I search 10 crystals of space group Pmn2_1 for a maximum zone-centre phonon frequency without LO shift of 2021.30 cm⁻¹, within 70.00 cm⁻¹, calculating each candidate in turn with PET-OMAD-S in UPET. For each candidate, the mean nearest-neighbour distance from earlier calculations is:

```
candidate  mean nearest-neighbour distance (Å)
InHO2                                    1.432
Ge7C                                     2.231
CuAg2Sb                                  2.787
WBiP                                     2.530
HfTiGe2                                  2.609
MgCdGe2O6                                1.952
LiCuCl2                                  2.298
Al3AsP2                                  2.380
MgHg2S3                                  2.487
AlHO2                                    1.360
```

In earlier results for crystals of space group Pmn2_1, the maximum zone-centre phonon frequency without LO shift mostly went down when the mean nearest-neighbour distance went up. This guides the search.

The search begins with HfTiGe2. Its maximum zone-centre phonon frequency without LO shift is 279.97 cm⁻¹. Since this falls short, the next candidate should have a smaller mean nearest-neighbour distance. I choose AlHO2, at 1.360 Å, and get 2051.65 cm⁻¹. That matches the target of 2021.30 cm⁻¹ within the tolerance, and I stop after two runs.